The question here is which pressure gives Sc5Al3N8 (R-3m) a lattice parameter c of 59.67 Å, within 0.05 Å. We calculate the lattice parameter c with r2SCAN, using VASP 6.6.1. The calculations are possible at 0, 4, 8 and 12 GPa and at no other setting.

The first run, at 8 GPa, gives 59.34 Å. So far the result is too low. We know that pressure usually shortens the lattice parameters. This points to 4 GPa, which yields 59.64 Å. This meets the target of 59.67 Å within the tolerance, and the search finishes after two runs.